Among 16 crystals that contain magnesium, a crystal with an effective electron mass of 0.16 mₑ (tolerance 0.02 mₑ) is sought. Each candidate is calculated separately with GLLB-SC in GPAW. The crystal structures were relaxed beforehand with r2SCAN. The candidates and their minimum direct gap, as obtained in earlier calculations:

<table>
<tr><th>candidate</th><th>structure</th><th>minimum direct gap (eV)</th></tr>
<tr><td>Mg3Zn2CdSe3S3</td><td>P31m</td><td>3.19</td></tr>
<tr><td>Mg3ZnSe4</td><td>P-43m</td><td>3.96</td></tr>
<tr><td>Mg5HgS6</td><td>P3m1</td><td>2.71</td></tr>
<tr><td>MgO</td><td>P4_2/mnm</td><td>7.14</td></tr>
<tr><td>MgCdSnS3</td><td>P3m1</td><td>1.94</td></tr>
<tr><td>MgSe</td><td>rock salt</td><td>4.62</td></tr>
<tr><td>MgTe2</td><td>Pa-3</td><td>2.00</td></tr>
<tr><td>SrMgTe2</td><td>R-3m</td><td>3.88</td></tr>
<tr><td>Mg2ScNbO6</td><td>P4/mmm</td><td>4.42</td></tr>
<tr><td>Mg3Zn3Cd2O8</td><td>Cm</td><td>2.18</td></tr>
<tr><td>Mg2ZnHgTe3S</td><td>Pmm2</td><td>1.44</td></tr>
<tr><td>MgSnO3</td><td>Pnma</td><td>4.70</td></tr>
<tr><td>MgZnCd2Te4</td><td>Pm</td><td>1.80</td></tr>
<tr><td>MgSc4ZnO8</td><td>F-43m</td><td>6.55</td></tr>
<tr><td>Mg2Cd3Hg3Te8</td><td>P222</td><td>1.11</td></tr>
<tr><td>MgZnCd4S6</td><td>P3m1</td><td>2.75</td></tr>
</table>

For crystals that contain magnesium, earlier results indicate that minimum direct gap and effective electron mass mostly rise together: a larger minimum direct gap goes with a larger effective electron mass. This relation is used to select candidates.

Run 1, MgTe2: 0.53 mₑ. Since the value exceeds the target, the search moves to a smaller minimum direct gap. Mg2ZnHgTe3S, at 1.44 eV, gives 0.15 mₑ. This crystal is the one sought, and the search ends.